Reaching a target density of states at the Fermi level in TiNbGe2 (Amm2) by varying the biaxial strain in the (100) plane

We want the biaxial strain in the (100) plane at which TiNbGe2 (Amm2) has a density of states at the Fermi level of 0.56 states/eV per atom. A deviation of up to 0.01 states/eV per atom is acceptable. The calculations use PBEsol in the unnamed code. Runs are available only at -0.75, 0, +0.75 and +1.5 %.

The starting point is +0.75 %. There the value is 0.50 states/eV per atom. This value is too low. One run does not show which way to go. So a second run is made at +1.5 %, and it gives 0.56 states/eV per atom. The target was 0.56 states/eV per atom. This result lies within the tolerance, so we stop after two runs.